Calculations in VASP 6.6.1 with PBE+D3(BJ) are used here. They should find the biaxial strain in the (0001) plane at which GaIn3Se3S (P3m1) reaches a mean nearest-neighbour distance of 2.5937 Å, within 0.0010 Å. Only a limited set of settings is available. It consists of -1.5, -0.75, 0, +0.75 and +1.5 %.

The first run, at 0 %, gives 2.5859 Å. Our value is too low. Because stretching a crystal usually moves its atoms apart, the search moves toward +1.5 %. That run gives 2.6004 Å.

By a straight line through the last two points, the target lies at about +0.81 %. The run at +0.75 %, the nearest setting, gives 2.5931 Å. This is within the tolerance. The search ends.

Below, the same runs are shown as a table, from first to last.

```
strain (%)  mean nearest-neighbour distance (Å)
0                                        2.5859
1.5                                      2.6004
0.75                                     2.5931
```